**The density of states at the Fermi level of crystals of space group I4/mmm: picking a crystal that meets a target**

Let us find, among 9 crystals of space group I4/mmm, one whose density of states at the Fermi level is 1.30 states/eV per atom within 0.03 states/eV per atom. We calculate the candidates one by one with PBEsol in Quantum ESPRESSO 7.5. To guide the choice, we use the mean atomic mass, which is known for all candidates:

```
candidate  mean atomic mass (u)
BaNi2As2                  80.91
BaZn2As2                  83.59
LaCo2P2                   63.74
BaRu2As2                  97.86
BaFe2As2                  79.77
Ni                        58.69
LaCo2As2                  81.32
LaCo2B2                   55.68
Bi2TeO2                  115.51
```

This trend holds for crystals of space group I4/mmm in earlier results: a higher mean atomic mass mostly comes with a lower density of states at the Fermi level. It helps us decide which candidate to try.

We start with Bi2TeO2, which gives 0.04 states/eV per atom.

This is too low, so a crystal with a lower mean atomic mass is chosen next: Ni, with a mean atomic mass of 58.69 u. It gives 1.28 states/eV per atom.

This crystal fits the target, and the search is done.